A search by band gap among crystals of space group Cm that contain nitrogen

We search 13 crystals of space group Cm that contain nitrogen for one whose band gap equals 0.76 eV within 0.10 eV. Each candidate in turn gets a calculation with PBEsol in FLEUR. Before these calculations, the crystal structures were relaxed with PBE.

The table below lists the mean atomic mass of each candidate, which is already known:

```
candidate    mean atomic mass (u)
Zr4HfTaNbN7                 65.38
Ga5InN6                     45.62
YScN2                       40.47
ScGa5N6                     39.80
Y5GaN6                      49.86
Y3Sc2InN6                   46.29
YScGa4N6                    41.40
Y2Sc3InN6                   42.63
Zr3HfC2N2                   63.02
Zr2HfTiN4                   58.10
TaNbCN                      74.97
SiGeN2O                     28.95
Al5GaN6                     24.06
```

Earlier results for crystals of space group Cm that contain nitrogen guide the search. In these crystals, the band gap is mostly smaller when the mean atomic mass is higher.

A first calculation for Ga5InN6 yields 1.05 eV. Since the value is too high, we choose Y5GaN6, with a higher mean atomic mass of 49.86 u. The calculation gives 0.97 eV. The last two points, on a straight line, place the target near a mean atomic mass of 60.99 u. We choose Zr3HfC2N2, whose mean atomic mass of 63.02 u comes closest, and obtain 0.00 eV. A linear estimate from the last two results points to a mean atomic mass near 52.71 u. The closest remaining candidate is Zr2HfTiN4 (58.10 u), which yields 0.00 eV. The search ends here without a match. The results so far, together with the rule that guides the search, place the wanted crystal at a mean atomic mass between 49.86 u and 58.10 u, but none of the untried candidates falls in that range. The closest result is that of Y5GaN6, at 0.97 eV.